At which biaxial strain in the (0001) plane does the band gap of AlInO3 (R3c) reach 2.255 eV, within 0.010 eV? This was determined with PBE calculations in ABINIT 10.8.3. All crystal structures were relaxed beforehand with PBEsol. At 0, +0.75, +1.5 and +2.25 %, and at no other setting, runs could be performed.

Starting at 0 %, the calculation yields 2.509 eV. At the outermost setting the value already exceeded the target, which leaves settings on one side only. Of these, +0.75 % is run next, with a result of 2.436 eV. The linear estimate based on the last two runs is about +2.61 %. Running at the nearest available setting, +2.25 %, yields 2.259 eV. That is close enough to 2.255 eV, and the search concludes after three runs.